In this exercise we look for the biaxial strain in the (001) plane at which BaTiO3 (Amm2) has a minimum direct gap of 2.81 eV, within 0.01 eV. The calculations are done with PBE in GPAW. Only the settings -3, -2, -1 and 0 % are open to calculation, so the search proceeds over this list alone.

A first calculation at 0 % yields 2.86 eV. The value from the first run, made at an extreme setting, is too high. Because no setting lies further out on that side, the search must turn toward the others, and the next run, with -2 %, gives 2.77 eV. A straight line through the last two runs reaches the target at about -1.1 %. The nearest available setting is -1 %, and it gives 2.81 eV. This falls within the tolerance, and with it the search ends after three runs in all.